The task was to identify which of 15 crystals of space group P2/m has a shear modulus of 88 GPa within 4 GPa. The shear modulus was computed successively for individual candidates with PET-MAD-S 1.6 in UPET 0.3.1. As a starting point, the table below lists the volume per atom of each candidate as obtained in earlier calculations.

```
candidate   volume per atom (Å³)
Co2PtPbO4                   11.4
Ti2NbSi2Ge                  15.5
Ti8Si5Ge3                   15.0
YSc4InN6                    12.1
ZrHfTiN3                    11.1
Ta2NbWS8                    19.0
Ru3WO8                      10.7
Ti2NbMoC4                   10.5
TaVRe2                      15.1
CrWMoO9                     14.2
Na2LiSc3S6                  18.4
Au2PdPt                     16.3
Y2ScGaN4                    12.6
Ta2Mo2CN                    12.9
TiRu2WO8                    10.7
```

The choice of candidates was guided by earlier results for crystals of space group P2/m, in which a larger volume per atom mostly goes with a lower shear modulus. For Co2PtPbO4, the first candidate, the calculation yields 80 GPa. Since the result is too low, Ru3WO8, whose volume per atom is smaller at 10.7 Å³, was calculated next, giving 87 GPa. As this value matches the target within the tolerance, the search ends with this crystal, after two runs in total.